The minimum direct gap of Zr3TiO8 (I-42m) as we varied the biaxial strain in the (001) plane

We wanted to find the biaxial strain in the (001) plane at which Zr3TiO8 (I-42m) had a minimum direct gap of 5.32 eV, give or take 0.01 eV. For that we ran HSE06 in VASP. Only the settings -0.8, 0, +0.8 and +1.6 % are admissible for the calculations.

Our first try was at 0 %, which came out at 5.25 eV.
The value so far was too low. One point could not tell us the direction, so a second run at -0.8 % was needed, and it gave 5.32 eV.
This result was close enough to the target of 5.32 eV, and the search ended after two runs.